Objective: identify which of 11 films that contain niobium has a surface energy of 0.767 J/m², within 0.100 J/m². The surface energy is calculated with LDA in the unnamed plane-wave code, one candidate at a time.

Mean nearest-neighbour distance for each candidate, from earlier calculations:

```
candidate	crystal structure	film	mean nearest-neighbour distance (Å)
NbN(11-20)	WC type	7.3 Å	2.1193
Ta2Nb4C3(110)	C2/m	11.9 Å	2.1198
NbWCN(010)	Cm	4.4 Å	2.0528
TaNbC2(11-20)	P-6m2	7.3 Å	2.0572
TiTaNbC3(11-20)	P3m1	4.6 Å	2.1191
LiNbO2(11-20)	P6_3/mmc	5.7 Å	1.9444
TaNbN2(100)	Imm2	4.4 Å	2.0804
Nb2MoN3(100)	Cmcm	13.1 Å	2.1141
Nb2CN(10-10)	R-3m	3.6 Å	2.0478
TiNbO4(010)	Cmmm	10.0 Å	1.9139
NaNbO3(11-20)	R3c	5.4 Å	1.9468
```

Within films that contain niobium, earlier results link a larger mean nearest-neighbour distance to a higher surface energy in most cases. The selection relies on this.

Candidate 1: NaNbO3(11-20). Result: 0.972 J/m². Since the value exceeds the target, LiNbO2(11-20) is chosen next for its smaller mean nearest-neighbour distance of 1.9444 Å. Result: 2.643 J/m². The result for LiNbO2(11-20) moved away from the target, contrary to the rule of thumb. The mean nearest-neighbour distance is therefore not the only factor. The search continues. To bring the value down, a crystal with a smaller mean nearest-neighbour distance is taken: TiNbO4(010), at 1.9139 Å. Its result is 0.832 J/m². This crystal is the one sought. The search is complete.